Finding the biaxial strain in the (0001) plane that gives TiReMo2S8 (P3m1) a chosen volume per atom

We want to know at which biaxial strain in the (0001) plane the volume per atom of TiReMo2S8 (P3m1) comes to 18.0 Å³, allowing a deviation of 0.1 Å³. Calculations with PBE+D3(BJ) in VASP 6.6.1 give the answer. Keep in mind that the settings are fixed in advance. Only 0, +1, +2 and +3 % can be used.

The first run, at 0 %, gives 17.4 Å³. To correct a value that is too low, we use the fact that stretching a crystal usually gives it more volume. This leads to +2 %, and the run gives 18.0 Å³. This is within the tolerance, so the search ends after two runs.